At which biaxial strain in the (001) plane does the volume per atom of Ge11Sn5 (Pm) hit 28.6 Å³, within 0.1 Å³? We find out by running PET-OMat-S calculations in UPET. The settings available for runs are -0.8, 0, +0.8 and +1.6 %, and only those.

We start at 0 % and get 27.8 Å³. So far the result is too low. We know that stretching a crystal usually gives it more volume, so that points to +1.6 % as the next setting. It gives 28.5 Å³. Close enough to the target of 28.6 Å³, so we are done after two runs.